The target is a Young's modulus of 65.39 GPa, within 10.00 GPa, and the candidates are 12 crystals of space group Amm2. Calculations with PET-OMat-S in UPET are run for one of them at a time.

Before choosing, we list the formation energy of each candidate, which earlier calculations have already provided.

```
candidate      formation energy (eV/atom)
Ni3PdIr2Si3                         −0.56
FeCo2NiB4                           −0.33
MnCd3S4                             −0.62
Ga3InSbAs3                          −0.20
Zr3Ti5N4                            −1.30
ZrHfTiCN2                           −1.51
Mg6AuSb                             −0.20
MgZr2In2CdNi4                       −0.27
Al8SiCS2N4                          −0.72
Si2Ge3Sn2C                           0.33
TiNbAl3PtRu4                        −0.69
ZrCo2SnH6                           −0.07
```

For crystals of space group Amm2, earlier results suggest that where the formation energy is higher, the Young's modulus is mostly lower. That points us toward the next candidate.

Our first choice is MgZr2In2CdNi4. The result is 100.33 GPa.

Too high. The next candidate, ZrCo2SnH6, has a higher formation energy of −0.07 eV/atom and gives 81.12 GPa.

We are above the target, so we move to a higher formation energy and take Si2Ge3Sn2C (0.33 eV/atom). The result is 72.28 GPa.

This is the crystal we were looking for, and the search ends here.